### Step by step: reaching a chosen mean nearest-neighbour distance in Sr2Ti2Sb2OF2 (I4/mmm) by changing the biaxial strain in the (001) plane

At which biaxial strain in the (001) plane does the mean nearest-neighbour distance of Sr2Ti2Sb2OF2 (I4/mmm) reach 2.4148 Å, within 0.0020 Å? We answer this with calculations using PBEsol in the unnamed plane-wave code. Runs are available at 0, +0.75, +1.5 and +2.25 % and at no other settings.

We start at 0 % and get 2.4029 Å.

The result is too low, and stretching a crystal usually moves its atoms apart. Following that, we choose +1.5 % for the next run and obtain 2.4183 Å.

The runs at 0 % and +1.5 % fall on either side of the target. We therefore try +0.75 %, which lies between them, and get 2.4107 Å.

The search ends without a match. The settings +0.75 % and +1.5 % sit next to each other, and the target of 2.4148 Å falls between their results, yet both miss the tolerance. Of the two, +1.5 % comes closest with 2.4183 Å. If we draw a straight line between the two results, it meets the target at roughly +1.15 %.